Target: a cohesive energy of 2.600 eV/atom, within 0.070 eV/atom, for one of 11 crystals of three elements. Calculations are done one at a time with RPA@HF in VASP. Geometries come from an earlier relaxation with HSE06+D3. For each candidate the table gives the mean atomic mass, which is known beforehand.

```
candidate,structure,mean atomic mass (u)
SiSeS,P2/m,46.37
InBiTe3,R3m,141.32
CuCN,R3m,29.85
AgCN,P6mm,44.63
InBiSe3,R3m,112.14
InBiS3,R3m,84.00
CSO,R3m,20.02
AuCN,P6mm,74.33
SeCO,R3m,35.66
CuCN,P6mm,29.85
AuCN,R3m,74.33
```

Earlier results for crystals of three elements show that those with a higher mean atomic mass mostly have a lower cohesive energy. This guides the choice.

The first calculation, for AgCN, gives 4.154 eV/atom. The result is above target. Next comes InBiSe3, whose mean atomic mass is higher at 112.14 u, and it gives 2.619 eV/atom. Close enough to 2.600 eV/atom, so this crystal is the answer. Stopped after two runs.